## Searching chlorine-doped crystals for a target substitution energy

The question is which of 9 chlorine-doped crystals has a substitution energy of 0.8 eV, within 0.1 eV. I calculated candidates one at a time using r2SCAN+rVV10 in the unnamed code.

Earlier calculations already give the change in volume per atom for all candidates. Here they are:

| candidate | crystal structure | defect | change in volume (%) |
|---|---|---|---|
| TaNbO5 | Pm | Cl-doped, cell of 28 atoms | 0.70 |
| ZnHgS2 | P3m1 | Cl-doped, cell of 36 atoms | 1.08 |
| SrHBr | P4/nmm | Cl-doped, cell of 48 atoms | -0.57 |
| Sn2SeS | Pmn2_1 | Cl-doped, cell of 32 atoms | -0.15 |
| Mo4Te5S3 | Cm | Cl-doped, cell of 24 atoms | 0.48 |
| Cd2SeS | P4/nmm | Cl-doped, cell of 32 atoms | 0.89 |
| Ta2MoTe2Se4 | P3m1 | Cl-doped, cell of 36 atoms | -2.35 |
| HfS2 | CdI2 type | Cl-doped, cell of 27 atoms | -0.27 |
| Sr2RuO4 | I4/mmm | Cl-doped, cell of 35 atoms | 3.07 |

Among chlorine-doped crystals, a larger change in volume per atom has mostly gone with a higher substitution energy in earlier results, so I let that guide which candidate to try. The first candidate is Cl-doped SrHBr, and its substitution energy comes out as -0.4 eV. Since the result is below the target, I picked Cl-doped TaNbO5, with a larger change in volume per atom of 0.70 %. Its result is 3.4 eV. The linear estimate from the last two points gives a change in volume per atom of about -0.17 %. Of the remaining crystals, Cl-doped Sn2SeS comes closest at -0.15 %, with 0.2 eV. Too low. I moved to Cl-doped Mo4Te5S3, whose change in volume per atom is larger at 0.48 %, and got 0.8 eV. This crystal is the match, and the search is finished after four runs.